We now use the unnamed code and LDA to find out at what uniaxial strain along z the band gap of CdSe (wurtzite) comes to 0.46 eV, allowing a tolerance of 0.01 eV. Each calculation has to use one of the settings listed here: 0, +0.6, +1.2, +1.8, +2.4 and +3 %.

Our first calculation is at +3 %. The result is 0.34 eV. Because the first run was already at an extreme setting and came out too low, only settings in the other direction remain. We therefore move to +1.2 %, which gives 0.41 eV.

The last two runs define a straight line, which crosses the target near -0.09 %. The closest setting on offer is 0 %. It gives 0.46 eV. This is within the tolerance, so the search ends here.

For reference, here are all of the runs from this example, in the order we made them.

| strain (%) | band gap (eV) |
|---|---|
| 3 | 0.34 |
| 1.2 | 0.41 |
| 0 | 0.46 |